# Tuning the minimum direct gap of TiAl2PbO6 (I-42m) by pressure

The question here is the pressure at which the minimum direct gap of TiAl2PbO6 (I-42m) comes to 1.23 eV, within 0.01 eV. It is answered by calculations with PBE in Quantum ESPRESSO. Calculations can be done at 0, 5, 10, 15 and 20 GPa and at no other setting.

Starting at 0 GPa, the result is 1.49 eV.

A value that is too high at the outermost setting leaves a single direction open. The search therefore continues with 10 GPa and obtains 1.32 eV.

A linear estimate from the last two runs puts the target at about 15.3 GPa. The nearest available setting, 15 GPa, gives 1.27 eV.

By a linear estimate from the last two runs, the target lies at about 19.0 GPa. The next run is at 20 GPa, the nearest available setting, and gives 1.23 eV.

This agrees with 1.23 eV to within the tolerance, and the search is complete.